### Ba2LaCu3O7 (Pmmm): reaching a target mean nearest-neighbour distance by varying the biaxial strain in the (001) plane

The mean nearest-neighbour distance of Ba2LaCu3O7 (Pmmm) depends on the biaxial strain in the (001) plane. We look for the biaxial strain in the (001) plane that gives 2.0831 Å, within 0.0030 Å. For this we run PBEsol calculations in Quantum ESPRESSO 7.5. Settings in between cannot be run. The allowed settings are -2, -1, 0, +1 and +2 %.

The first setting tried is -2 %. It yields 2.0689 Å. So far the result is too low. Since stretching a crystal usually moves its atoms apart, we move to 0 %. The result is 2.0955 Å. By a straight line through the last two points, the target lies at about -0.9 %. We run at -1 %, the nearest setting. This gives 2.0820 Å. The tolerance is met. The search took three runs in total.